The search looks for the biaxial strain in the (100) plane that brings the band gap of K2NbSbO6 (Pmm2) to 1.922 eV within 0.030 eV, using r2SCAN calculations in the unnamed code. Before these calculations, each structure was relaxed with PBEsol. Only the settings -3, -2, -1 and 0 % are available for runs.

Starting at -1 %, the result is 1.484 eV. To find the direction from a result that is too low, a second run is made at -3 %, giving 1.918 eV. That is close enough to 1.922 eV, and no further runs are made.